Among 17 crystals that contain indium, I want the one whose formation energy comes to −0.9159 eV/atom within 0.0500 eV/atom. The formation energy is calculated with PBE in Quantum ESPRESSO 7.5, candidate by candidate. The mean atomic mass of each candidate, known before the search:

```
candidate,mean atomic mass (u)
Y3Al3InSbN8 (Pm),43.5
Al3In3Sb2AsP3 (P31m),69.7
Sc5InN6 (Cmmm),35.3
ScAlInN3 (I4mm),38.1
InB6Sb7 (R3m),73.7
InPb2N (Cmcm),135.8
Al5Ga2InN8 (P-42m),31.3
InAgO (P4/mmm),79.6
YInN2 (I4_1/amd),57.9
GaInP2 (Cm),61.6
In4SbAs3 (Pmm2),100.7
ScGa3In4N8 (Pm),51.6
InAuSeS (I2_12_12_1),105.7
InSb2P3 (P-6m2),75.2
YIn4N5 (I4/m),61.8
In3As2P (P3m1),87.5
InCu3O2 (Pmma),56.2
```

My choice follows earlier results for crystals that contain indium, in which a higher mean atomic mass mostly came with a higher formation energy.

1. The first crystal I calculate is Al3In3Sb2AsP3, with a formation energy of −0.2158 eV/atom.
2. Above target, so I go to Sc5InN6, with a lower mean atomic mass of 35.3 u, and get −1.5321 eV/atom.
3. A straight line through the last two results puts the target at a mean atomic mass of about 51.4 u. Of the candidates left, ScGa3In4N8 is nearest (51.6 u), and it gives −0.2766 eV/atom.
4. The linear estimate from the last two results is a mean atomic mass of roughly 43.3 u. The closest remaining candidate is Y3Al3InSbN8, at 43.5 u. Result: −0.9088 eV/atom.

It matches −0.9159 eV/atom within the tolerance, so this is the crystal I wanted.